Search among crystals that contain aluminium for a given maximum zone-centre phonon frequency without LO shift

Which of 14 crystals that contain aluminium has a maximum zone-centre phonon frequency without LO shift of 375.55 cm⁻¹, within 20.00 cm⁻¹? Candidates are calculated one after another with SevenNet-l3i5, run in SevenNet.

The candidates and their mean nearest-neighbour distance, taken from earlier calculations:

| candidate | structure | mean nearest-neighbour distance (Å) |
|---|---|---|
| AlInSbP | Pmm2 | 2.55 |
| Al8CuPtRu6 | Pmmm | 2.57 |
| Ti3V3Al2C4 | P-3m1 | 2.18 |
| LaLuAl2O6 | R32 | 1.99 |
| Ta3NbAl4 | I4/mmm | 2.86 |
| AlRh | CsCl type | 2.60 |
| YScAlN3 | P2_1 | 2.00 |
| ScAlIn2O6 | R3 | 2.01 |
| LaLuAl2O6 | P-3m1 | 1.95 |
| TiAl3 | I4/mmm | 2.71 |
| AlIn3Bi4 | P-43m | 2.88 |
| AlRu2Mo | Heusler | 2.65 |
| Al2PN | P3m1 | 2.01 |
| Al4InN5 | R-3m | 2.08 |

Earlier results for crystals that contain aluminium show that those with a larger mean nearest-neighbour distance mostly have a lower maximum zone-centre phonon frequency without LO shift. This was used to guide the choice.

First candidate: AlRh. Result: 250.67 cm⁻¹.

The result is too low, so a crystal with a smaller mean nearest-neighbour distance is taken next: AlInSbP, with 2.55 Å. It gives 364.92 cm⁻¹.

This crystal matches the target, so the search is stopped. Total: two runs.